Goal: among 9 crystals of three elements, find one with a minimum direct gap of 0.89 eV, within 0.07 eV. Minimum direct gap is calculated one candidate at a time with PBE in VASP 6.6.1. Structures were relaxed beforehand with PBEsol. Mean atomic mass, already available, per candidate:

| candidate | structure | mean atomic mass (u) |
|---|---|---|
| YAgTe2 | P-42_1m | 113 |
| TiWO5 | Pmn2_1 | 45 |
| Si2GeO6 | C222 | 25 |
| TiNiSi | half-Heusler | 45 |
| Pb2SeS | C2/m | 131 |
| K2PdC2 | P-3m1 | 42 |
| MgZn3Te4 | P6_3mc | 91 |
| AlGa5N6 | R3 | 38 |
| GeSn2N4 | Pm | 52 |

Among crystals of three elements, earlier results link a higher mean atomic mass to a smaller minimum direct gap in most cases. The search uses this to pick the next candidate.

Starting with MgZn3Te4, the minimum direct gap comes out as 1.48 eV. This is too high, so a crystal with a higher mean atomic mass comes next: YAgTe2, whose mean atomic mass is 113 u. It gives 0.89 eV. This crystal meets the target within tolerance. The search stops here.